Si4SnC5 (I-4): setting the density through the choice of pressure

The aim was a density of 4.50 g/cm³ for Si4SnC5 (I-4), to within 0.01 g/cm³, by adjusting the pressure. The calculations used PBEsol in GPAW 26.7.0. No settings other than 0, 3, 6 and 12 GPa can be used for the runs.

At 0 GPa, the calculation gives 4.28 g/cm³. Because pressure raises the density, and the current value is too low, the appropriate next step is 3 GPa. The run there gives 4.34 g/cm³. A straight line through the last two runs reaches the target at about 11.0 GPa. The nearest available setting is 12 GPa, which gave 4.51 g/cm³. That is close enough to the target of 4.50 g/cm³, and the search concludes after three runs.

For reference, the table below lists all runs described above, in the order in which they were made.

```
pressure (GPa),density (g/cm³)
0,4.28
3,4.34
12,4.51
```